One of 10 crystals that contain zinc with a Debye temperature of 504.8 K, within a tolerance of 10.0 K, is sought. The candidates are calculated in turn with PBE, using SIESTA. Values of the volume per atom are available from earlier calculations for all candidates and are summarised in the following table.

```
candidate              volume per atom (Å³)
Mg3Zn2CdSe6 (P3m1)                     26.8
HfZnO3 (R3c)                           11.9
MgZnO2 (P-6m2)                         11.7
ZnGeN2 (R3m)                           12.1
ZnAlCo (half-Heusler)                  14.8
Zn3HgSeS3 (P3m1)                       22.9
MnZn3 (Cu3Au type)                     13.5
ZnCdO2 (P4/mmm)                        12.1
Zn3Mo (Cu3Au type)                     14.2
NaZnP (P4/nmm)                         19.0
```

In earlier results for crystals that contain zinc, the Debye temperature mostly falls as the volume per atom rises, a larger volume per atom going with a lower Debye temperature. This trend guides the selection.

A value of 447.1 K results for Zn3Mo, the first candidate. To raise the result, a crystal with a smaller volume per atom is required, and HfZnO3, with 11.9 Å³, is selected. It gives 465.0 K. This result is too low, so a crystal with a smaller volume per atom is taken next: MgZnO2, with a volume per atom of 11.7 Å³. It gives 502.7 K. This crystal meets the target of 504.8 K within the tolerance and is thus the one that was sought. The search required three runs.